## Dependence of the mean nearest-neighbour distance of Zn2CdTe3 (P3m1) on strain along [1-100] under uniaxial stress

At which strain along [1-100] under uniaxial stress does Zn2CdTe3 (P3m1) attain a mean nearest-neighbour distance of 2.6705 Å, within 0.0004 Å? The question was addressed by a series of PET-MAD-S 1.6 calculations in UPET 0.3.1. The runs are restricted to the settings -2, -1, 0, +1 and +2 %.

The search was started at 0 %, where a value of 2.6732 Å was obtained. It is known that stretching a crystal usually moves its atoms apart. Because the current value is too high, −2 % was chosen next, and it yielded 2.6676 Å. A linear estimate from the last two results places the target near −1.0 %. The closest available setting is −1 %, which gave 2.6703 Å. With 2.6703 Å at −1 %, the target is met, and the search ends after three runs.